**How strain along [001] under uniaxial stress controls the band gap of FeSe2 (Pnnm)**

Goal of this search: a band gap of 1.339 eV for FeSe2 (Pnnm), with a tolerance of 0.010 eV. The setting varied is strain along [001] under uniaxial stress. Calculations use HSEsol in VASP. Each crystal structure was first relaxed with PBEsol, then used in these calculations. We may pick from -2, -1, 0, +1 and +2 %. No other setting can be run.

The search begins at 0 %, with a result of 1.466 eV. The result is too high. One run says nothing about direction. So +1 % is tried. The result is 1.517 eV. The linear estimate from the last two runs is -2.5 %. Nearest to that is -2 %, which gives 1.345 eV. That is close enough to 1.339 eV. The search stops after three runs.

Here are the runs, in the order in which they were carried out.

\begin{tabular}{lr}
\hline
strain (\%) & band gap (eV) \\
\hline
0 & 1.466 \\
1 & 1.517 \\
-2 & 1.345 \\
\hline
\end{tabular}